Search over biaxial strain in the (0001) plane for a target c-axis Drude plasma energy in IrSn (NiAs type)

This search looks for the biaxial strain in the (0001) plane at which IrSn (NiAs type) has a c-axis Drude plasma energy of 5.295 eV, within 0.005 eV. Each run uses r2SCAN in the unnamed plane-wave code. Runs are available only at -1.6, -0.8, 0, +0.8 and +1.6 %.

Run one is at −1.6 % and gives 5.311 eV. The starting setting was the most extreme one available. Its value exceeded the target. Settings on the far side do not exist, so the search moved the other way. With 0 %, the value is 5.242 eV.

The runs at −1.6 % and 0 % lie on either side of the target. The next setting, −0.8 %, lies between them. The result is 5.284 eV. No available setting reaches 5.295 eV within the tolerance. The bracketing neighbours are −1.6 % and −0.8 %. The closest result is 5.284 eV, from −0.8 %. A straight line through both results crosses the target at roughly −1.13 %.